**Finding the biaxial strain in the (001) plane that gives TaNbCo6 (P4/mmm) a chosen strain normal to the plane**

The question is which biaxial strain in the (001) plane brings the strain normal to the plane of TaNbCo6 (P4/mmm) to -1.44 %, within 0.20 %. Calculations with MACE-MPA-0 in MACE answer it. The available settings are -1.6, -0.8, +0.8 and +1.6 %. No others can be run.

Starting at +1.6 % yields -1.80 %. The value so far is too low. It is known that a crystal that is stretched in a plane usually gets thinner across it. This points to +0.8 %. The run there gave -0.88 %. Settings +0.8 % and +1.6 % are neighbours. Their results enclose -1.44 %. Neither is within the tolerance. The nearest result belongs to +1.6 %: -1.80 %. A linear estimate gives about +1.29 %.